Task: find the biaxial strain in the (0001) plane at which the volume per atom of WMoN2 (P3m1) reaches 10.325 Å³, within 0.020 Å³. We answer this with PBE calculations in VASP. Only the settings -0.75, 0, +0.75 and +1.5 % can be used for the runs.

Run 1 is at 0 %. We get 10.208 Å³. The value so far is too low. Since stretching a crystal usually gives it more volume, we move to +0.75 %. It gives 10.312 Å³. This is within the tolerance, so the search ends.